# Target minimum direct gap of K3Li3AsP (R3m): search over the biaxial strain in the (11-20) plane

This search seeks the biaxial strain in the (11-20) plane for which the minimum direct gap of K3Li3AsP (R3m) equals 1.970 eV within 0.010 eV. All runs are G0W0@PBEsol calculations in VASP 6.6.1. The structures were not relaxed with the method used here but with PBEsol. Only the settings -1.5, 0, +0.75 and +1.5 % are available for calculation.

A first calculation at 0 % gives 1.947 eV.

The value lies too low. To find which way to go, the next run is at +0.75 %, and it gives 1.896 eV.

The last step was in the wrong direction. Going the other way, the run at −1.5 % gives 2.000 eV.

The results for −1.5 % and 0 % lie on either side of the target of 1.970 eV. These two settings are neighbours in the available set. Both results miss the tolerance. The nearer one belongs to 0 % and equals 1.947 eV. The target would be reached at about −0.65 % on a straight line between them.